We calculate the mean nearest-neighbour distance of ScIn3O6 (R3) with SevenNet-l3i5 in SevenNet at several values of the share of In replaced by Al, and stop when it reaches 1.91 Å within 0.01 Å. We restrict the search to 0, 33.3, 66.7 and 100 %, since the setup allows runs at these settings only.

At 33.3 %, the first calculation yields 2.01 Å. Since the value is too high and one point gives no direction, we make a second run at 66.7 %. It yields 1.94 Å. The direction is right and the step too small. We go on to 100 % and get 1.90 Å. The value is close enough to 1.91 Å, so no further runs follow.

The following table collects every run from the steps above in the order we carried them out.

\begin{tabular}{lr}
\hline
share replaced (\%) & mean nearest-neighbour distance (Å) \\
\hline
33.3 & 2.01 \\
66.7 & 1.94 \\
100 & 1.90 \\
\hline
\end{tabular}